This section locates, by PBE calculations in VASP, the biaxial strain in the (001) plane for which the band gap of Zr3Hf2O10 (I4/mmm) equals 3.003 eV within 0.020 eV. Calculations are available only at 0, +0.75, +1.5 and +2.25 %.

The calculation at 0 %, the starting point, gives 3.370 eV.

The first run sat at the edge of the available settings and exceeded the target. The search therefore moved inward to +0.75 %, where the result was 3.292 eV.

Since the last step approached the target without reaching it, we go further, to +1.5 %, and obtain 3.146 eV.

The linear estimate from the last two runs places the target near +2.23 %. We run at +2.25 %, the closest available setting, and obtain 3.002 eV.

The result meets the target of 3.003 eV within the tolerance, ending the search after four runs.